For ZrTi2V2N5 (Immm), the biaxial strain in the (001) plane is varied until the volume per atom equals 9.788 Å³ within 0.007 Å³. Each run is a SevenNet-l3i5 calculation in SevenNet 0.13.0. Only the settings -0.5, 0, +0.5 and +1 % can be run.

A first calculation at 0 % returns 9.686 Å³. Stretching a crystal usually gives it more volume. With the value too low, this points to +0.5 % as the next setting. Result: 9.737 Å³. Drawing a straight line through the last two points puts the target near +1.00 %. The run at +1 %, the closest available setting, gives 9.786 Å³. The target of 9.788 Å³ is met within tolerance, and the search stops here.